**A crystal with a chosen ionisation energy from among films that contain strontium**

Using the unnamed code with PBEsol, we calculate the ionisation energy of 11 films that contain strontium, one at a time, until one reaches 4.167 eV within 0.080 eV. The table below lists the band gap for every candidate, taken from earlier calculations.

| candidate | crystal structure | film | band gap (eV) |
|---|---|---|---|
| SrCu2SiS4(100) | I-42m | 9.2 Å | 1.345 |
| KSrCO3F(11-20) | P-6m2 | 10.5 Å | 3.759 |
| SrCuAs(11-20) | P6_3/mmc | 6.3 Å | 0.159 |
| SrZnO2(010) | Pnma | 5.0 Å | 1.194 |
| Sr2ZnBiP(010) | P2_1/m | 6.7 Å | 0.742 |
| SrCaCu2P2(11-20) | P-3m1 | 8.0 Å | 0.712 |
| Sr2TaGaO6(100) | I4/m | 8.3 Å | 3.071 |
| SrNiO3(10-10) | P6_3mc | 9.3 Å | 1.089 |
| SrSO3(010) | P2_1/m | 15.7 Å | 3.908 |
| Sr2SO3(100) | – | 10 Å, S at the surface | 1.816 |
| Sr2GaSbO6(100) | I4/m | 11.0 Å | 1.078 |

In earlier results for films that contain strontium, candidates with a larger band gap were mostly those with a higher ionisation energy. This informs which one we try next. Starting with KSrCO3F(11-20), we obtain an ionisation energy of 5.508 eV. The result is above the target. Next is Sr2SO3(100), with a smaller band gap of 1.816 eV, giving 5.188 eV. The value is above the target. The next candidate should have a smaller band gap. SrCaCu2P2(11-20) has 0.712 eV, and it gives 3.456 eV. The last two results point, on a straight line, to a band gap of about 1.165 eV. The nearest remaining crystal is SrZnO2(010), with 1.194 eV, giving 4.114 eV. The search ends here, since this crystal is the one that matches 4.167 eV.